Search among crystals that contain sulfur by minimum direct gap

Among 8 crystals that contain sulfur, a crystal with a minimum direct gap of 2.31 eV within 0.10 eV is sought. The minimum direct gap is calculated for one candidate at a time, with LDA in GPAW. Before these calculations, the structures were relaxed with PBEsol. Known values of mean atomic mass for all candidates are given in the following table.

| candidate | mean atomic mass (u) |
|---|---|
| CaSO4 (Cmcm) | 22.69 |
| Pb4TeSe2S (Cm) | 143.30 |
| Mg2Zn2SeS3 (P3m1) | 44.32 |
| BaPbC2S2N2Cl2 (Pm) | 53.16 |
| Cd2HgS3 (I-4m2) | 86.93 |
| GaAuS3 (Cc) | 72.57 |
| MgCd2SeS2 (I-4m2) | 65.37 |
| TiSn3S8 (R-3m) | 55.04 |

The choice is guided by earlier results for crystals that contain sulfur, in which a higher mean atomic mass mostly came with a smaller minimum direct gap.

The search starts with MgCd2SeS2, which gives 1.17 eV. With the result too low, Mg2Zn2SeS3 is calculated next, as its mean atomic mass of 44.32 u is lower. The value obtained is 1.88 eV. A straight-line estimate through the last two results gives a mean atomic mass of about 31.57 u. The nearest remaining candidate, CaSO4 at 22.69 u, yields 6.49 eV. No crystal was found. The mean atomic mass sought was narrowed to the range from 22.69 u to 44.32 u by the results and the guiding rule, and no untried candidate falls within it. The closest value, 1.88 eV, was recorded for Mg2Zn2SeS3.